## CdTe (wurtzite): mean nearest-neighbour distance against shear strain between [11-20] and [1-100]

Which shear strain between [11-20] and [1-100] gives CdTe (wurtzite) a mean nearest-neighbour distance of 2.8393 Å, within 0.0004 Å? This is found by calculation, with r2SCAN in the unnamed plane-wave code. The choice is restricted to 0, +1.5, +3 and +4.5 %.

The first run, at +4.5 %, gives 2.8311 Å. +3 % comes next and gives 2.8331 Å. The opening run, made at the end of the range, came out too low, which left only one direction to search. The step was in the right direction but fell short. A run at +1.5 % gives 2.8363 Å. A straight line through the two latest points meets the target at roughly +0.1 %. Next is 0 %, the nearest available, giving 2.8393 Å. This lies close enough to the target of 2.8393 Å, and the search stops after four runs.